**Choice of strain along [0001] under uniaxial stress for a set mean nearest-neighbour distance of Mg2ZnO3 (P-3m1)**

This entry seeks the strain along [0001] under uniaxial stress at which Mg2ZnO3 (P-3m1) has a mean nearest-neighbour distance of 2.0994 Å. A deviation of 0.0006 Å is accepted. The runs use rigid-ion Morse in LAMMPS. The permitted settings are -1.6, -0.8, 0, +0.8 and +1.6 %. Runs at other settings are not possible.

Starting at 0 % gives a value of 2.1045 Å.

The result up to now is too high. The relevant fact is that stretching a crystal usually moves its atoms apart. This points toward −0.8 %. At −0.8 % the value is 2.1017 Å.

A straight line through the two latest points reaches the target at roughly −1.46 %. The setting −1.6 % comes closest. The run there gives 2.0991 Å.

The tolerance is met. The search is complete after three runs.